**Finding the biaxial strain in the (100) plane that sets the in-plane stress of AlGa3In2N6 (Cm)**

Which biaxial strain in the (100) plane gives AlGa3In2N6 (Cm) an in-plane stress of −2.49 GPa, within 0.50 GPa? Runs with PBEsol in VASP 6.6.1 are used to find it. Runs are available only at -1.5, -0.75, +0.75 and +1.5 %.

At −1.5 %, the first run gives −5.57 GPa.
So far the result is too low. Because more stretching needs more tensile stress, the search moved to −0.75 %. That run gave −2.71 GPa.
The target of −2.49 GPa is reached within the tolerance. The search ends here after two runs.